Biaxial strain in the (001) plane as a means of setting the strain normal to the plane of Fe6NiPt (P4/mmm)

We seek the biaxial strain in the (001) plane at which the strain normal to the plane of Fe6NiPt (P4/mmm) equals 4.0 % to within 0.4 %. The calculations use PBEsol as implemented in VASP 6.6.1. Runs are limited to -2, -1, +1 and +2 %, and no intermediate settings are available.

We begin at -1 %, which gives 1.9 %. Physically, a crystal that is stretched in a plane usually gets thinner across it. As the value so far is too low, the next run was made with -2 %, which yields 3.9 %. With this, the target of 4.0 % is met within the tolerance, and the search stops here.